Screening crystals of space group P4_2/mnm by minimum optical phonon frequency

This search goes through 10 crystals of space group P4_2/mnm looking for a minimum optical phonon frequency of 136.57 cm⁻¹ (tolerance 5.00 cm⁻¹). Each candidate is calculated on its own, using PET-OMAD-S in UPET.

Earlier calculations give the bulk modulus for all candidates, collected in this table.

```
candidate  bulk modulus (GPa)
In3Os                  106.35
BeO                    198.64
GaP                     73.51
AlN                    182.95
CdO                     91.49
GaN                    169.25
MgO                    108.10
AlAs                    61.87
InP                     59.57
SiO2                   281.16
```

The choice is guided by earlier results for crystals of space group P4_2/mnm, where a higher bulk modulus mostly came with a higher minimum optical phonon frequency. First candidate: GaN, with a minimum optical phonon frequency of 77.08 cm⁻¹. That falls short. Trying a higher bulk modulus with SiO2 (281.16 GPa) gives 189.92 cm⁻¹. Too high, so we chose BeO, with a lower bulk modulus of 198.64 GPa. It gives 163.17 cm⁻¹. The last result is above the target, so the search moves to a lower bulk modulus. AlN, with 182.95 GPa, gives 137.46 cm⁻¹. This is the crystal we were looking for, found after four runs.